Screening of crystals of space group P3m1 for a target minimum optical phonon frequency

This section searches 12 crystals of space group P3m1 for a minimum optical phonon frequency of 109 cm⁻¹, within 5 cm⁻¹. Calculations are done individually with GPAW 26.7.0, using PBE.

Values of volume per atom for each candidate, from earlier calculations, are listed below.

```
candidate   volume per atom (Å³)
GeSn2C                     22.61
NbVC                       12.60
ZnBeHgTe3                  29.33
HfSiC2                     13.36
CaGaSiH                    17.52
Zn2HgTeSe2                 27.74
Na3Li3P2                   19.48
GaInAs2                    26.72
CdHgS2                     26.48
Al2SbAs                    26.73
InCuSe2                    25.48
YAlO3                      12.63
```

In earlier results for crystals of space group P3m1, volume per atom and minimum optical phonon frequency mostly change in opposite directions. Candidates are chosen accordingly.

For NbVC, the first candidate, the calculated minimum optical phonon frequency is 179 cm⁻¹. Too high. Moving to a larger volume per atom, the next run is Na3Li3P2 (volume per atom 19.48 Å³), with a result of 65 cm⁻¹. From a straight line through the two most recent results, the target lies at a volume per atom of about 16.82 Å³. The next run is therefore CaGaSiH (volume per atom 17.52 Å³), giving 145 cm⁻¹. The search ends without a match. Based on the results so far and the selection rule, the wanted crystal should have a volume per atom between 17.52 Å³ and 19.48 Å³, but none of the remaining candidates falls in that range. The closest result was that of CaGaSiH, at 145 cm⁻¹.